The goal is a Debye temperature of 212 K for BaS (rock salt), within 2 K. We vary the share of S replaced by Se and calculate each setting with PBEsol in VASP 6.6.1. The workflow accepts only 0, 25, 50, 75 and 100 % as settings, so the answer has to come from this list.

At 0 %, the first calculation yields 253 K. Our first run sits at an extreme setting, and its value comes out too high. Only settings on one side remain, so we try 25 % next, which gives 242 K. A straight line through the last two points meets the target at roughly 93 %. At 100 %, the nearest setting, we get 213 K. That is close enough to the target of 212 K, and the search ends.